### Search over biaxial strain in the (010) plane for a target band gap of Li4BrCl3 (C2/m)

Target: a band gap of 5.124 eV (tolerance 0.030 eV) for Li4BrCl3 (C2/m), to be reached by adjusting the biaxial strain in the (010) plane. Method PBEsol, code FLEUR MaX-R8.1. The available settings are -2.4, -1.2, 0, +1.2 and +2.4 %, and runs at any other setting are not possible.

The search begins at 0 %, which gives 5.451 eV.

This is above the target. One run does not show which way to go, so a second run is made at +2.4 %. It gives 5.115 eV. This is within the tolerance, and the search ends after two runs.